Using VASP at the r2SCAN level, we search for the strain along [001] under uniaxial stress at which TiAlIrRu (P4mm) attains a volume per atom of 13.909 Å³, to within 0.020 Å³. No settings other than -1.5, 0, +1.5 and +3 % were included in the calculations.

The first calculation, at 0 %, gives 14.005 Å³. The present value is too high. Because stretching a crystal usually gives it more volume, the appropriate next setting is -1.5 %, and this yields 13.899 Å³. The target is reproduced within the tolerance, and the search terminates at this point. Interpolating between the calculated points, the target of 13.909 Å³ itself would be attained at about -1.36 %.